In this exercise we look for the thickness of a film with (100) faces at which OsS2 (Pnnm) has a work function of 5.176 eV, within 0.005 eV. The calculations are done with LDA in GPAW 26.7.0. The crystal structures used here had been relaxed beforehand with another method, r2SCAN. We are restricted to the settings 4.5, 9, 13.5 and 18 Å, and no other runs can be performed.

At 18 Å, the starting point, the result is 5.151 eV. With the first setting taken from one end of the range, the value it gives is too low, and so the search can only continue in one direction. Moving on to 9 Å, we obtain 5.175 eV. At 9 Å we obtain 5.175 eV, within the tolerance of the target, and the search is complete after two runs.